The question is which of 13 crystals that contain nitrogen has a density of 3.52 g/cm³, within 0.30 g/cm³. The density is calculated with N12 in VASP, one candidate at a time.

The mean atomic masses of all candidates are known in advance. They are shown below.

| candidate | mean atomic mass (u) |
|---|---|
| InN (zinc blende) | 64.4 |
| AlN (R3m) | 20.5 |
| GaN (rock salt) | 41.9 |
| GeN2 (Pa-3) | 33.5 |
| TaMo3N4 (P-3m1) | 65.6 |
| CuBC4N4 (P-43m) | 17.8 |
| InAlN2 (P-4m2) | 42.5 |
| AlN (zinc blende) | 20.5 |
| BaMg2N2 (P-3m1) | 42.8 |
| ZrCrMoN3 (Imm2) | 46.9 |
| AlGaInN3 (P3m1) | 42.3 |
| PtN2 (Pa-3) | 74.4 |
| ZrVMoN3 (Imm2) | 46.7 |

For crystals that contain nitrogen, earlier data link mean atomic mass and density. A higher mean atomic mass mostly comes with a higher density. The search follows this link. The search starts with CuBC4N4. The result is 1.91 g/cm³. This lies below the target. Next is AlN (R3m), whose mean atomic mass is higher, at 20.5 u. Its result is 3.37 g/cm³. This crystal reaches 3.52 g/cm³ within the tolerance. The search stops here.